## How to screen crystals that contain indium for a target minimum direct gap

This search goes through 9 crystals that contain indium to find one with a minimum direct gap of 2.50 eV, within 0.10 eV. The minimum direct gap is calculated with r2SCAN+rVV10 in VASP, one candidate at a time. Before these calculations, the crystal structures had been relaxed with PBEsol.

We already know the mean atomic mass of all candidates. It is listed below.

| candidate | structure | mean atomic mass (u) |
|---|---|---|
| In2Se3 | P6_1 | 93.3 |
| MgGa3InCdO8 | R3m | 42.0 |
| ScInN2 | P3m1 | 46.9 |
| Sc2GaInS6 | Cm | 46.7 |
| ScInCu2O4 | P2/m | 43.9 |
| Al3InO6 | R-3 | 29.2 |
| YSc2In2N5 | Immm | 47.8 |
| Al3InO6 | Cm | 29.2 |
| Al3InN4 | Pmn2_1 | 31.5 |

Earlier results for crystals that contain indium show that those with a higher mean atomic mass mostly have a smaller minimum direct gap. We can use this to guide the choice.

We begin with YSc2In2N5. Its calculated minimum direct gap is 1.63 eV. This is too low, so a crystal with a lower mean atomic mass is taken next: Al3InN4, with 31.5 u. It gives 2.51 eV. This crystal matches the target, which ends the search after two runs.